Among 14 films that contain nitrogen, we seek a minimum direct gap of 2.6 eV, allowing a deviation of 0.1 eV. Calculations with PBEsol in the unnamed plane-wave code proceed one candidate at a time.

For each candidate, the mean nearest-neighbour distance is already known from previous calculations. The table collects these values.

```
candidate           crystal structure                     film  mean nearest-neighbour distance (Å)
NaLi2Sc3N3Cl3(010)                 Cm                    5.0 Å                               2.0690
Sr10Br2N5F3(001)                    –  13 Å, Br at the surface                               2.5701
Al2B3SbN6(11-20)                    –   8 Å, Sb at the surface                               1.6153
GaAgBrN(11-20)                    R3m                    8.3 Å                               2.0816
YScInN3(110)                     I4mm                    7.0 Å                               2.2344
YSc3InN5(110)                    I4mm                    6.9 Å                               2.2058
Ba2ZnAsN(010)                  P2_1/m                    8.3 Å                               2.2335
Sc2GaN3(100)                   Cmc2_1                   16.1 Å                               2.0040
Sc4AlInN6(010)                   C2/m                    9.4 Å                               2.0640
MgGeN2(100)                    Pna2_1                    8.3 Å                               1.8509
ZrZnN2(11-20)                    P3m1                    9.8 Å                               1.9626
MgZn2N2(10-11)                  P-3m1                   10.2 Å                               2.0458
Hf2CN4(10-11)                   P-3m1                    5.7 Å                               1.7031
Y2ScGaN4(11-20)                   R3m                    8.2 Å                               2.1310
```

The choice of the next candidate follows a trend seen in earlier results for films that contain nitrogen: a larger mean nearest-neighbour distance mostly comes with a smaller minimum direct gap.

We begin with MgGeN2(100), which gives 1.4 eV. Since the result falls short of the target, the next candidate has a smaller mean nearest-neighbour distance. We take Al2B3SbN6(11-20) (1.6153 Å) and find 2.5 eV. The crystal therefore satisfies the condition, and the search stops here.